Using PBEsol in Quantum ESPRESSO 7.5, runs at several settings of the strain along [001] under uniaxial stress are made until the volume per atom of SrCaVO4 (I4mm) lies within 0.01 Å³ of 12.13 Å³. Calculations are available only at -2.4, -1.6, -0.8 and 0 %.

We start at 0 %, which gives 12.26 Å³. It is known that stretching a crystal usually gives it more volume. With the value so far too high, the search moves to -1.6 %, which yields 12.17 Å³. A straight line through the two latest runs meets the target at roughly -2.31 %. The next run is therefore at -2.4 %, the nearest available setting, giving 12.13 Å³. With this result inside the tolerance, the search is complete after three runs.